The aim is to find the thickness of a film with (101) faces at which the density of states near the Fermi level of Zr2Si (I4/mcm) equals 1.00 states/eV per atom, within a tolerance of 0.01 states/eV per atom. The calculations use RPBE in SIESTA 5.4.2. The crystal structures had been relaxed beforehand with PBEsol. The set of settings at which calculations were possible is limited to 4.1, 6.2, 8.2 and 10.3 Å.

A first run is made at 10.3 Å, giving 0.75 states/eV per atom. A value that is too low at an extreme setting leaves only one direction open. Accordingly, 8.2 Å was examined next, and it gave 0.84 states/eV per atom.

Since the last step fell short, the next run proceeds further in the same direction, to 6.2 Å. It gives 1.00 states/eV per atom. This value meets the target of 1.00 states/eV per atom within the tolerance, so no further runs are required.